Setting the minimum direct gap of SiGe5N8 (I-4) by biaxial strain in the (001) plane

At which biaxial strain in the (001) plane does the minimum direct gap of SiGe5N8 (I-4) reach 2.639 eV, within 0.030 eV? r2SCAN calculations in VASP answer this. No setting other than -1, 0, +1 and +2 % can be run.

Starting at 0 %, the value is 2.841 eV. One run cannot show the direction for a value above the target. A run at -1 % is added and gives 2.958 eV. A straight line through the last two runs reaches the target at about +1.7 %. The nearest available setting, +2 %, gives 2.560 eV. The linear estimate from the last two runs is about +1.4 %. The closest setting available is +1 %, which gives 2.706 eV. No setting meets the tolerance. The results for +1 % and +2 % bracket the target of 2.639 eV, but neither lies within tolerance. The closest is +1 %, at 2.706 eV. A straight line between the two results reaches 2.639 eV at about +1.5 %.